Target: a strain normal to the plane of −0.20 % ± 0.04 % for GaInS2 (R3m). Parameter varied: biaxial strain in the (0001) plane. Method: MACE-MPA-0+D3(BJ), MACE 0.3.16. The available settings are limited to -2, -1, +1 and +2 %, and each run uses one of these.

Run 1, at −1 %, gives 0.20 %. At this stage the result is too high, and a crystal that is stretched in a plane usually gets thinner across it. Setting +2 % is therefore run next. It gives −0.44 %.

The last two runs, joined by a straight line, place the target at about +0.9 %. At +1 %, the nearest setting available, the result is −0.22 %. That lies within the tolerance, and no further runs are needed.

The runs described above are listed below in the order in which they were carried out.

| strain (%) | normal strain (%) |
|---|---|
| −1 | 0.20 |
| 2 | −0.44 |
| 1 | −0.22 |